### Finding the strain along [110] under uniaxial stress that gives Mg2SeS (P4/mmm) a chosen transverse strain

Using VASP with PBEsol, we search for the strain along [110] under uniaxial stress at which the transverse strain of Mg2SeS (P4/mmm) equals 0.23 % within 0.03 %. Calculations are possible at -1.5, -0.75, +0.75 and +1.5 %, but not at any setting in between.

Starting at −1.5 %, we obtain 0.33 %. At this stage the value is too high. We know that a crystal that is stretched in one direction usually shrinks across it, so we move to +0.75 % and obtain −0.16 %.

A straight line through the last two runs reaches the target at about −1.04 %. The nearest available setting is −0.75 %, which gives 0.16 %. Although 0.23 % falls between the results for −1.5 % and −0.75 %, neither is close enough, and there is no setting between them to try. We therefore report −0.75 %, at 0.16 %, as the closest. Interpolating linearly between the two suggests the target would be reached at about −1.06 %.